Protocol: the strain along [0001] under uniaxial stress needed for a target density of InAu4Bi (R3)

At which strain along [0001] under uniaxial stress does the density of InAu4Bi (R3) come to 15.50 g/cm³, within 0.01 g/cm³? I settle this with LDA calculations in SIESTA 5.4.2. My calculations are restricted to the settings -3, -1.5, 0, +1.5 and +3 %, so I cannot evaluate any value in between.

I start at -1.5 %. The result is 15.54 g/cm³. The last run left the value too high. Given that stretching a crystal usually lowers its density, the next setting should be 0 %. With it I get 15.50 g/cm³. That meets the target of 15.50 g/cm³ within the tolerance, and the search ends after two runs.